**Finding the strain along [0001] under uniaxial stress that gives TeO3 (R-3c) a chosen band gap**

At what strain along [0001] under uniaxial stress does the band gap of TeO3 (R-3c) reach 1.88 eV, to within 0.01 eV? We answer this with r2SCAN calculations in the unnamed plane-wave code. Since calculations could be done at 0, +1, +2 and +3 % only, the question must be answered among these values.

A first calculation at 0 % yields 1.96 eV. Starting from the end of the range gave a value that was too high. That leaves settings on one side only. With +1 % the result is 1.89 eV. This lies within the tolerance, so 1.88 eV counts as reached after two runs in total.